AgPN2 (I-42d): reaching a target mean nearest-neighbour distance by varying the pressure

This entry searches for the pressure at which AgPN2 (I-42d) has a mean nearest-neighbour distance of 1.810 Å, within 0.002 Å. All runs use r2SCAN in the unnamed code. Runs are available only at 0, 4, 8, 12 and 16 GPa.

At 16 GPa, the first run gives 1.792 Å. So far the value is too low. The search moves to 12 GPa because pressure usually brings the atoms closer together. Result: 1.801 Å. By a straight line through the last two results, the target lies near 8.0 GPa. So the next run is at 8 GPa. It gives 1.810 Å. This meets the target of 1.810 Å. No further runs.

All runs are listed below in the order in which they were made.

```
pressure (GPa)  mean nearest-neighbour distance (Å)
16                                            1.792
12                                            1.801
8                                             1.810
```